For Ti2TeSe3 (P3m1), we vary the share of Se replaced by S and calculate the density with LDA in SIESTA until it meets 5.34 g/cm³, within 0.06 g/cm³. We can run calculations only at 0, 33.3, 66.7 and 100 %.

At 100 %, the first calculation yields 4.51 g/cm³.

An extreme setting gives the first value, and that value is too low. The search therefore continues on the one remaining side with 33.3 %, which returns 5.36 g/cm³.

That is within the tolerance, which ends the search after two runs.

Between the runs, exactly 5.34 g/cm³ corresponds to about 34.9 % by interpolation.